This entry searches 10 films with (10-10) faces for an ionisation energy of 5.79 eV. A deviation of 0.05 eV is accepted. Each candidate is calculated in turn with PBEsol in GPAW. Relaxation of the structures was done separately, with PBE. Each candidate has a band gap from earlier calculations. These values are collected in the table.

| candidate | crystal structure | film | band gap (eV) |
|---|---|---|---|
| CsTlI2(10-10) | P-3m1 | 13.5 Å | 2.817 |
| MgTe(10-10) | wurtzite | 4.0 Å | 2.923 |
| Sc2InN3(10-10) | P-3m1 | 11.3 Å | 0.346 |
| CsInI2(10-10) | P-3m1 | 4.5 Å | 2.301 |
| SiGe(10-10) | wurtzite | 3.4 Å, H-capped | 1.681 |
| GaAlN2(10-10) | R-3m | 3.4 Å | 0.275 |
| CuCl(10-10) | wurtzite | 13.3 Å | 0.927 |
| Ga3AlN4(10-10) | – | 11 Å, Al at the surface | 1.650 |
| Zn4TeS3(10-10) | – | 13 Å, Te at the surface | 0.730 |
| Zn4S3O(10-10) | – | 13 Å, O at the surface | 1.519 |

Among films with (10-10) faces, a larger band gap mostly goes with a higher ionisation energy. This rule comes from earlier results. It is used to pick the next candidate.

For SiGe(10-10), the first candidate, the ionisation energy is 4.80 eV.

The value is too low. The search moves to a larger band gap. For CsTlI2(10-10), with 2.817 eV, the result is 5.57 eV.

This is below the target. The next candidate should have a larger band gap. The choice is MgTe(10-10) (2.923 eV), which gives 5.88 eV.

The search ends without a match. The results so far and the rule that guided the search place the wanted band gap between 2.817 eV and 2.923 eV. No untried candidate has a band gap in that range. The closest result was that of MgTe(10-10), at 5.88 eV.